For PtSnS4 (P3m1), we look for the biaxial strain in the (0001) plane at which the volume per atom comes to 20.834 Å³ within 0.020 Å³. All runs use PBE+D3(BJ) and are done in the unnamed plane-wave code. Runs can be done at -0.8, 0, +0.8 and +1.6 %, but not at any setting in between or beyond.

The search begins at 0 %, with a result of 20.546 Å³. The current result is too low. Given that stretching a crystal usually gives it more volume, the setting +0.8 % is the sensible next step, and it yields 20.694 Å³. Drawing a straight line through the last two points puts the target near +1.56 %, so we run at +1.6 %, the closest setting available, and get 20.835 Å³. That is close enough to the target of 20.834 Å³, so the search ends after three runs.

For reference, here are all the runs in the order they were carried out.

```
strain (%)  volume per atom (Å³)
0                         20.546
0.8                       20.694
1.6                       20.835
```